Calculations with SevenNet-l3i5 in SevenNet were used to find the biaxial strain in the (001) plane giving ZrTi6N7 (C2/m) a volume per atom of 10.18 Å³, within 0.02 Å³. No runs were possible between or beyond the listed settings, which were -1.5, -0.75, 0, +0.75 and +1.5 %.

The first run, at 0 %, gave 9.98 Å³. The result up to this point was too low, and stretching a crystal usually gives it more volume. The search therefore went on with +1.5 %, which gave 10.17 Å³. The result fell within the tolerance, and no further runs were needed.